## Finding the strain along [100] under uniaxial stress that gives ReMo3S8 (Pmm2) a set transverse strain

For ReMo3S8 (Pmm2), the strain along [100] under uniaxial stress that gives a transverse strain of −0.236 %, within 0.020 %, is sought with PBE+D3(BJ) calculations in GPAW. Runs can be made at -1, -0.5, +0.5 and +1 % and at no other settings.

Run one: −0.5 %, with 0.109 %. It is known that a crystal that is stretched in one direction usually shrinks across it. With the current value too high, the next setting is +0.5 %, giving −0.108 %. On a straight line through the last two points, the target lies at about +1.09 %. A run at the nearest setting, +1 %, gives −0.228 %. This is within tolerance of the target, −0.236 %, and the search ends after three runs.

All runs, in the order made:

```
strain (%)  transverse strain (%)
−0.5                        0.109
0.5                        −0.108
1                          −0.228
```